At which biaxial strain in the (100) plane does the minimum direct gap of CsSrCl3 (Cmcm) come to 6.770 eV, to within 0.006 eV? We answer this question with HSE06@PBE calculations in GPAW 26.7.0. The structures on which these results rest had been relaxed with PBEsol beforehand. Only the settings -0.75, 0, +0.75 and +1.5 % may be used for runs. Intermediate values are not accessible.

The calculation at 0 %, our starting point, gives 6.820 eV. The result lies above the target. To learn in which direction to move, we make a second run at +0.75 % and obtain 6.768 eV.

The result therefore meets the target within the tolerance. In total, two runs were needed. By interpolation between the runs, a value of precisely 6.770 eV would be expected at about +0.721 %.